# Data for HfWO4 (P2_1): mean nearest-neighbour distance against biaxial strain in the (001) plane

Calculations with PET-MAD-S 1.6 in UPET were used to determine the biaxial strain in the (001) plane at which the mean nearest-neighbour distance of HfWO4 (P2_1) reaches 2.0215 Å, within 0.0020 Å. No settings other than -1.5, 0, +1.5 and +3 % were considered in the calculations.

The value obtained in the first run, at +3 %, is 2.0533 Å. The next run used +1.5 %, which gave 2.0452 Å. This setting was chosen on the side indicated by physics, since stretching a crystal usually moves its atoms apart and the preceding value was too high. Since the target was approached but not reached, the setting is moved further, to 0 %. This gives 2.0338 Å. A linear estimate through the last two results gives about -1.6 %. The closest available setting, -1.5 %, is used next and yields 2.0222 Å. The target 2.0215 Å is thereby reached within the tolerance, and no further runs were made.